This entry determines the pressure at which the band gap of K2BaGeO4 (I-4) reaches 3.14 eV, within 0.03 eV, using WC calculations in SIESTA. Calculations are available only at the following settings: 0, 3, 6 and 12 GPa.

The search begins at 0 GPa, with a result of 2.92 eV. Too low a value at the very first setting, which lies at one end of the range, leaves settings on one side only. Of these, 6 GPa is tried next and gives 3.29 eV.

Drawing a straight line through the two latest results puts the target near 3.6 GPa. At 3 GPa, the nearest setting, the result is 3.16 eV. With that, the result lies within the tolerance, and the search stops after three runs.

All runs are collected in the following table, in the order carried out.

```
pressure (GPa)  band gap (eV)
0                        2.92
6                        3.29
3                        3.16
```